Calculations with MACE-MPA-0 in MACE 0.3.16 serve to locate the biaxial strain in the (0001) plane at which WMo6 (R-3) reaches a mean nearest-neighbour distance of 2.688 Å, within 0.003 Å. Runs are possible at -3, -2, -1 and 0 % only, so the answer has to be one of these settings.

The first run, at 0 %, gives 2.730 Å. It is known that stretching a crystal usually moves its atoms apart. With the current value too high, this points to -1 %, and the result there is 2.710 Å. The last two runs, joined by a straight line, point to about -2.1 %. The run is made at -2 %, the nearest available setting, with a result of 2.689 Å. This is within the tolerance, and the search ends after three runs.